Which of 11 crystals of two elements has a mean nearest-neighbour distance of 2.6307 Å, within 0.0500 Å? We calculate the mean nearest-neighbour distance for one candidate at a time with r2SCAN+D4 in the unnamed code. Each candidate's mean atomic mass is already known. It is listed below.

```
candidate  structure  mean atomic mass (u)
In2O3           Ia-3                  55.5
LaSb       rock salt                 130.3
SiSe2         C222_1                  62.0
GaSe            Pnnm                  74.3
AlN         P6_3/mmc                  20.5
In2O3           R-3c                  55.5
LaHg       CsCl type                 169.8
ZnTe             R3m                  96.5
GaS             Pnnm                  50.9
GaN        rock salt                  41.9
B2Te5           I4/m                  94.2
```

The search relies on a rule for crystals of two elements. From earlier results, those with a higher mean atomic mass mostly show a larger mean nearest-neighbour distance.

1. We start with SiSe2. It gives 2.2794 Å.
2. The result is below the target. Next is B2Te5, whose mean atomic mass is higher, at 94.2 u. It gives 2.3873 Å.
3. The last two results give a linear estimate: a mean atomic mass of about 166.8 u. Of the candidates left, LaHg is closest, at 169.8 u. It gives 3.3657 Å.
4. A linear estimate from the last two results gives a mean atomic mass of about 113.0 u. The closest remaining candidate is ZnTe, at 96.5 u. The result is 2.6354 Å.

This crystal meets the target of 2.6307 Å. The search ends here.